We're searching for the pressure that gives GaBP2 (P-4m2) a density of 3.944 g/cm³, plus or minus 0.030 g/cm³, by running PBE in GPAW 26.7.0 at several settings. We can only run the calculation at a fixed set of settings, namely 0, 5, 10, 15 and 20 GPa.

We start at 20 GPa and get 4.204 g/cm³.

The current value is too high. It is known that pressure raises the density. Following that, the next setting is 15 GPa, with a result of 4.087 g/cm³.

A linear estimate from the last two points puts the target near 8.9 GPa. So we go to 10 GPa, the closest available setting, and get 3.959 g/cm³.

That meets the target of 3.944 g/cm³ within the tolerance. The search took three runs in total.